I tried to identify which of 14 point defects in crystals that contain aluminium has a maximum gap near the Fermi level matching 3.37 eV within 0.10 eV. For this I ran PBEsol calculations in the unnamed plane-wave code, one candidate at a time.

The following table shows the change in volume per atom of the candidates, as known from earlier calculations.

| candidate | crystal structure | defect | change in volume (%) |
|---|---|---|---|
| Mg2AlAgTe4 | I-42m | S-doped, cell of 40 atoms | -1.9 |
| LuAlGa2O6 | R3 | Mg-doped, cell of 40 atoms | 1.8 |
| GaAlSb2 | I-42d | Sn-doped, cell of 32 atoms | 0.0 |
| LaAlO3 | R-3c | Hg-doped, cell of 70 atoms | 2.9 |
| Sr2NbAlO6 | Fm-3m | Ga-doped, cell of 40 atoms | 0.9 |
| GaAlP2 | P3m1 | Hg-doped, cell of 36 atoms | 0.9 |
| ScAl2N3 | P6_3mc | 4.17% C | 0.6 |
| AlBiO3 | R3c | 25% Sb | 0.4 |
| Al2CuAgTe4 | I-4 | S-doped, cell of 32 atoms | -2.3 |
| YSc3AlN5 | Cm | Mg-doped, cell of 30 atoms | -0.3 |
| AlInO3 | R32 | F-doped, cell of 40 atoms | 1.5 |
| Sc2AlGaO6 | R3 | Sn-doped, cell of 40 atoms | 2.3 |
| AlN | wurtzite | Mn-doped, cell of 72 atoms | 0.2 |
| Sr2TaAlO6 | Fm-3m | S-doped, cell of 40 atoms | 3.7 |

Since earlier results for point defects in crystals that contain aluminium show that a larger change in volume per atom mostly means a larger maximum gap near the Fermi level, I used the change in volume per atom to decide where to look next.

1. The first candidate I calculated was Sn-doped Sc2AlGaO6, and its maximum gap near the Fermi level came out as 3.18 eV.
2. Because the result was too low, I looked for a larger change in volume per atom and chose Hg-doped LaAlO3 at 2.9 %. I got 3.34 eV.

So this is the crystal I was searching for, and I stopped at this point.